Finding a wanted minimum optical phonon frequency among crystals with the spinel structure that contain oxygen

Target: a minimum optical phonon frequency of 124.8 cm⁻¹, within 5.0 cm⁻¹. The candidates are 10 crystals with the spinel structure that contain oxygen. Their minimum optical phonon frequency is calculated one by one with MACE-MPA-0 in MACE.

For each candidate, the mean nearest-neighbour distance is known from previous calculations. The table collects these values.

| candidate | mean nearest-neighbour distance (Å) |
|---|---|
| CrIn2O4 | 2.14 |
| Al2GeO4 | 2.00 |
| MgAl2O4 | 1.94 |
| In2CuO4 | 2.10 |
| ZnIn2O4 | 2.10 |
| Mg2SiO4 | 1.80 |
| Cu2SnO4 | 2.04 |
| Ga2CdO4 | 2.05 |
| Mg2ZrO4 | 2.03 |
| Sc2CdO4 | 2.15 |

Earlier results cover crystals with the spinel structure that contain oxygen. In them, a lower minimum optical phonon frequency usually accompanies a larger mean nearest-neighbour distance. That trend guides which candidate comes next. A first calculation for CrIn2O4 gives 71.5 cm⁻¹. Too low. The next pick is Ga2CdO4, whose mean nearest-neighbour distance is smaller, at 2.05 Å. The result is 122.0 cm⁻¹. This is the crystal sought. The search is complete.